# Finding a crystal with a chosen formation energy among crystals of space group R3m

Our goal is a crystal with a formation energy of -0.334 eV/atom, within 0.020 eV/atom, chosen from 12 crystals of space group R3m. The calculations use SevenNet-0+D3(BJ) in SevenNet 0.13.0, and we run them for one candidate at a time. The table below lists the volume per atom of each candidate, known from earlier calculations.

| candidate | volume per atom (Å³) |
|---|---|
| Mg2Zn3Cd2Se7 | 25.3 |
| CaHfO2F2 | 12.2 |
| Zn7Se3S4 | 20.8 |
| AlGa2InSbAs3 | 25.4 |
| Bi3SbTe3S3 | 28.4 |
| AuBiAsCl | 29.0 |
| Ga2TeSe | 27.1 |
| Bi2Sb2Te3S3 | 28.4 |
| AlGa4As5 | 22.9 |
| Ga2AsP | 21.4 |
| GaSe | 24.8 |
| AlGaIn2P4 | 22.7 |

Among crystals of space group R3m, a larger volume per atom mostly goes together with a higher formation energy, as earlier results show. This gives us a useful hint for choosing the next candidate.

First we take Zn7Se3S4, for which the formation energy is -0.781 eV/atom. Too low, so next comes AlGa4As5 with a larger volume per atom of 22.9 Å³, giving -0.337 eV/atom. Because this result is within the tolerance, this crystal is the one we were looking for.